The task is to find which of 12 crystals of four elements has a minimum direct gap of 0.69 eV, within 0.06 eV. We calculate the minimum direct gap for one candidate at a time with optB88-vdW in VASP. From earlier calculations we already know the formation energy of every candidate. The values are collected here:

| candidate | structure | formation energy (eV/atom) |
|---|---|---|
| YScInN3 | P3m1 | -1.31 |
| InCuBrCl | Amm2 | -0.66 |
| ZnBiAsSe | R3m | -0.24 |
| YScGaN3 | P3m1 | -1.37 |
| GeBi3SbS7 | P3m1 | -0.47 |
| AlAgSeS | I2_12_12_1 | -0.79 |
| Al2GaAs2P | P3m1 | -0.54 |
| LiNb2AgO6 | R3 | -2.38 |
| BeAg2SnS4 | I-4 | -0.58 |
| HgPb2SeS2 | P-3m1 | -0.45 |
| BaAlSiH | P3m1 | -0.54 |
| AlBAsN | Amm2 | -0.63 |

Within crystals of four elements, earlier results link the two properties. Crystals with a higher formation energy mostly have a smaller minimum direct gap, and we pick the next candidate with this in mind.

1. First we calculate AlBAsN and get 2.24 eV.
2. We are above the target. The next crystal, ZnBiAsSe, has a higher formation energy (-0.24 eV/atom) and gives 0.64 eV.

That matches the target within the tolerance, and the search ends with this crystal.